### Targeting a prescribed minimum direct gap of SrHgPBr (Pmm2) via the strain along [010] under uniaxial stress

Objective: the strain along [010] under uniaxial stress at which SrHgPBr (Pmm2) has a minimum direct gap of 0.97 eV, to within 0.01 eV. Method: PBE+D3(BJ) as implemented in the unnamed plane-wave code. Calculations are available only at the following settings: -2, -1, 0, +1 and +2 %.

The first run, at 0 %, gives 0.93 eV.
Since the value is too low and its dependence on the setting is unknown, a second point at −2 % is calculated: 1.01 eV.
A straight line through the last two runs reaches the target at about −1.0 %. The nearest available setting, −1 %, gives 0.97 eV.
This meets the target of 0.97 eV within tolerance, and the search stops.